Using PBEsol in GPAW 26.7.0, I calculate the formation energy of 10 crystals that contain cobalt one at a time until one gives -2.53 eV/atom within 0.02 eV/atom.

The table gives the known mean atomic mass of each candidate.

| candidate | mean atomic mass (u) |
|---|---|
| Al2CoCu3 (R-3m) | 50.6 |
| Ti4Fe3Co (Im-3m) | 52.2 |
| CoPt (P4/mmm) | 127.0 |
| Ti2Co (antifluorite) | 51.6 |
| CoNiIrMo (Pmmm) | 101.4 |
| TaCo6Mo (P4/mmm) | 78.8 |
| Co2Si3 (P-4c2) | 40.4 |
| Ti2Co3Si4 (P-3m1) | 42.8 |
| Co3Si2SeS (R3m) | 49.1 |
| Ca2ZnCoSi4O12 (C2) | 25.4 |

Among crystals that contain cobalt, those with a higher mean atomic mass have mostly shown a higher formation energy in earlier results. I relied on this when selecting candidates.

For CoPt, the first candidate, I get -0.07 eV/atom. To bring the value down, I pick Co2Si3, with a lower mean atomic mass (40.4 u), and get -0.41 eV/atom. Since the value is above the target, I choose Ca2ZnCoSi4O12, whose mean atomic mass is lower at 25.4 u. Its result is -2.54 eV/atom. So this crystal is the one I was looking for, found after three runs.